Which of 11 films with (100) faces has an electron affinity of 3.836 eV, within 0.090 eV? Electron affinity is calculated one candidate at a time with PBE in GPAW.

From earlier calculations, the candidates have the following band gaps.

```
candidate,crystal structure,film,band gap (eV)
SiGeN2O(100),P2_1,14.5 Å,2.8
SnPbSe2(100),P4/nmm,6.5 Å,0.5
Si3Ge2(100),C2/m,"5.7 Å, H-capped",1.6
GaB2As3(100),Imm2,3.6 Å,1.4
HfTiO4(100),I-4m2,5.9 Å,2.6
Tl2CdSnTe4(100),I-42m,13.0 Å,0.8
Al2AsP(100),P-4m2,13.9 Å,0.9
HfO2(100),P4_2/nmc,16.2 Å,3.7
NaBiS2(100),Fdd2,10.2 Å,1.0
MgSiN2(100),Pna2_1,13.3 Å,2.2
BaSrZrHfO6(100),I-4,8.8 Å,3.5
```

In earlier results for films with (100) faces, the electron affinity is mostly smaller when the band gap is larger. This is used to pick candidates. The first candidate, Al2AsP(100), gives 4.538 eV. The result is too high, so Si3Ge2(100) follows, its band gap larger at 1.6 eV. Result 3.360 eV. By a straight line through the last two points, the target lies near 1.3 eV in band gap. GaB2As3(100) (1.4 eV) is nearest and gives 3.872 eV. That meets the target. The search ends with this crystal after three runs.